## Choosing among crystals of space group Cm by minimum direct gap

Among 13 crystals of space group Cm, which one has a minimum direct gap of 1.116 eV, to within 0.100 eV? Each candidate is calculated in turn with PBEsol, using VASP 6.6.1. The following table gives the known mean atomic mass for each candidate.

\begin{tabular}{lr}
\hline
candidate & mean atomic mass (u) \\
\hline
Al2Ga3As5 & 63.8 \\
KPH2SeO3 & 24.9 \\
HfSi2Ge4SnO16 & 37.5 \\
Sc2AlInN4 & 36.0 \\
Sc3AlGa3N7 & 33.5 \\
Al3GaS6 & 34.3 \\
Mg2Zn5O7 & 34.8 \\
Al2In3BN6 & 41.1 \\
BaSr3Si4N8 & 39.0 \\
AlIn2Sb2P & 88.5 \\
Al3Ga3As4P2 & 54.3 \\
SiGe7 & 67.1 \\
LaLuY2O6 & 58.8 \\
\hline
\end{tabular}

For crystals of space group Cm, previous calculations suggest that as the mean atomic mass rises, the minimum direct gap tends to fall. We choose the next candidate on that basis.

The search begins with SiGe7, for which the result is 0.197 eV. The value lies below the target, and the next choice is therefore Al3Ga3As4P2, with a lower mean atomic mass of 54.3 u. Its result is 1.071 eV. That is within the tolerance, so the search ends here after two runs.